I want to find the pressure at which the density of ZnSiP2 (chalcopyrite) reaches 3.46 g/cm³, within 0.01 g/cm³, using PBEsol calculations in the unnamed plane-wave code. The settings open to me are -2, -1, 0, 0.9, 2.1, 4.5, 9, 15, 22.5 and 30 GPa, and nothing else.

Starting at 30 GPa, I get 4.24 g/cm³. So far the result is too high. I know that pressure raises the density, so the next setting to try was 9 GPa. It gave 3.74 g/cm³. The last two runs, joined by a straight line, point to about −2.76 GPa. The closest I can take is −2 GPa, which gives 3.37 g/cm³. The linear estimate from the last two runs is about 0.68 GPa. I used 0.9 GPa, the closest setting, and got 3.48 g/cm³. A straight line through the last two runs reaches the target at about 0.37 GPa. The nearest setting available is 0 GPa, which gives 3.45 g/cm³. Good enough: the result is within tolerance, and I made five runs in total.

For the record, these are all the runs in the order they were made.

```
pressure (GPa)	density (g/cm³)
30	4.24
9	3.74
-2	3.37
0.9	3.48
0	3.45
```